The goal is a Young's modulus of 251 GPa, with a tolerance of 7 GPa. We go through 9 crystals that contain molybdenum one at a time and calculate the Young's modulus with PET-OMat-S in UPET 0.3.1. The table below collects the formation energy of the candidates from earlier calculations.

```json
[
  {"candidate": "Co2ReMoP2 (Pmn2_1)", "formation energy (eV/atom)": -0.50},
  {"candidate": "RuMoN2 (P6_3/mmc)", "formation energy (eV/atom)": -0.01},
  {"candidate": "AlRu2Mo (Heusler)", "formation energy (eV/atom)": -0.31},
  {"candidate": "Ta5MoC3N3 (Imm2)", "formation energy (eV/atom)": -0.67},
  {"candidate": "V3Co4MoSi4 (P-43m)", "formation energy (eV/atom)": -0.49},
  {"candidate": "TiTaW5Mo (R3m)", "formation energy (eV/atom)": -0.07},
  {"candidate": "Ta2CoMo (Heusler)", "formation energy (eV/atom)": -0.13},
  {"candidate": "VW2MoSi8 (Cmmm)", "formation energy (eV/atom)": -0.40},
  {"candidate": "AgMo3 (P4/mmm)", "formation energy (eV/atom)": 0.43}
]
```

For crystals that contain molybdenum, earlier results indicate that the formation energy and the Young's modulus mostly move in opposite directions. The search therefore picks candidates by their formation energy.

For the first candidate, Co2ReMoP2, the calculation yields a Young's modulus of 315 GPa. The result lies above the target. We move to a higher formation energy and take Ta2CoMo (-0.13 eV/atom), which yields 221 GPa. A linear estimate from the last two results points to a formation energy near -0.25 eV/atom. The closest remaining candidate is AlRu2Mo, at -0.31 eV/atom, and it yields 198 GPa. The result for AlRu2Mo increases the distance to the target, against expectation from its formation energy. The search proceeds with other candidates. To bring the result up toward the target, we choose a lower formation energy: V3Co4MoSi4 with -0.49 eV/atom, giving 254 GPa. The search therefore ends with this crystal as the one sought.